### Which share of Ce replaced by La gives Ce (fcc) the wanted volume per atom

At what share of Ce replaced by La does the volume per atom of Ce (fcc) reach 33.6 Å³, within 0.5 Å³? Calculations with PBEsol in the unnamed code answer the question. Runs were possible at a fixed set of values, namely 0, 12.5, 75 and 100 %.

The search begins at 0 %, which gives 23.9 Å³.
Starting at one end of the range gave a value below the target. The search can now only go in one direction. It continues with 75 %. The result there is 30.9 Å³.
That was the right direction, just too short a step. So we push on to 100 %. The result is 33.6 Å³.
This result is close enough to the target of 33.6 Å³. The search is over after three runs.